Target: a volume per atom of 10.73 Å³ ± 0.02 Å³ for AlFeCo2 (Heusler), by adjusting the biaxial strain in the (001) plane. Calculations: LDA, VASP 6.6.1. Runs are only possible at the settings -3, -2, -1 and 0 %.

A first run at −2 % yields 10.61 Å³. So far the result is too low. It is known that stretching a crystal usually gives it more volume, so −1 % is the next setting to try. It gives 10.68 Å³. A straight line through the two latest runs hits the target near −0.3 %, so the next run is at 0 %. It gives 10.77 Å³. Between −1 % and 0 % there is no further setting, and the target 10.73 Å³ lies between their results. Neither is within the tolerance. The closest result is 10.77 Å³, from 0 %. Interpolating linearly, the target would be met at about −0.4 %.